Using PBE0@PBE in GPAW, we went through 11 crystals that contain magnesium one candidate at a time, looking for one with a band gap of 3.622 eV, within 0.300 eV. The crystal structures had been relaxed with PBEsol before these calculations. The mean atomic mass of each candidate is already available, as the following table shows.

```
candidate              mean atomic mass (u)
MgZnSe2 (P3m1)                         61.9
CsRbMg2F6 (P4/mmm)                     38.1
Mg3B2O6 (Pnnm)                         17.3
Mg2ZnCdSe4 (P3m1)                      67.8
RbKMg2F6 (P4/mmm)                      28.7
MgZn2O3 (Imm2)                         33.8
Mg4ZnCdO6 (Pm)                         30.9
MgCdO2 (P-4m2)                         42.2
MgZn3O4 (P3m1)                         35.6
LiMgBi (half-Heusler)                  80.1
MgWO4 (P2/c)                           45.4
```

We are guided by earlier results for crystals that contain magnesium, in which a higher mean atomic mass mostly came with a smaller band gap. Calculating RbKMg2F6 first, we find a band gap of 10.357 eV. Since the value is too high, the next candidate should have a higher mean atomic mass. We chose Mg2ZnCdSe4, with 67.8 u, and found 2.934 eV. The last two results, joined by a straight line, suggest a mean atomic mass of about 64.2 u. Among the remaining crystals, MgZnSe2 with 61.9 u is closest. Its result is 3.389 eV. This is close enough to 3.622 eV to satisfy the tolerance, and we take this crystal as the result.